## On the pressure required for a given lattice parameter b in Si2N2O (Cmc2_1)

The question addressed here is what pressure gives Si2N2O (Cmc2_1) a lattice parameter b of 5.198 Å, allowing a deviation of 0.010 Å. It is answered by calculations with LDA in Quantum ESPRESSO. The setting may take the values 0, 4, 8 and 12 GPa and no others.

The first run, at 0 GPa, gives 5.482 Å.

So far the value is too high. It is known that pressure usually shortens the lattice parameters. The search therefore continues with 8 GPa, and the result is 5.299 Å.

A linear estimate from the last two results places the target near 12.4 GPa, so the next run is made at 12 GPa, yielding 5.194 Å.

This value meets the target within the tolerance, and the search is therefore complete.